Sought among 11 films with (010) faces: an electron affinity of 3.404 eV, within 0.100 eV. Candidates are calculated one at a time with r2SCAN+D4 in VASP 6.6.1. Before these calculations, all structures were relaxed with r2SCAN. The band gap of the candidates, from earlier calculations:

```
candidate       crystal structure    film  band gap (eV)
CdP2(010)                  Pna2_1  11.0 Å            1.1
NaHO(010)                  P2_1/m   8.4 Å            3.3
SrSO3(010)                 P2_1/m  10.5 Å            4.5
Al2GaBi3(010)                Imm2  20.2 Å            0.2
AlIn2SbP2(010)               Imm2   4.3 Å            1.2
NaHS(010)                  P2_1/m   9.0 Å            3.9
Au2O3(010)                   Fdd2  12.8 Å            0.4
Si2N2O(010)                Cmc2_1  11.1 Å            3.7
AlGa2As3(010)                Imm2  18.1 Å            1.2
Ga3Sb2As(010)                Imm2  19.0 Å            0.6
LaCO(010)                    C2/m   7.9 Å            3.2
```

Previous results for films with (010) faces mostly pair a larger band gap with a smaller electron affinity, and candidates are chosen accordingly.

For LaCO(010), the first candidate, electron affinity is 1.507 eV. Since the target is undershot, the next candidate is AlIn2SbP2(010), whose band gap is smaller at 1.2 eV, and it returns 3.421 eV. This crystal is the one looked for, and the search ends here.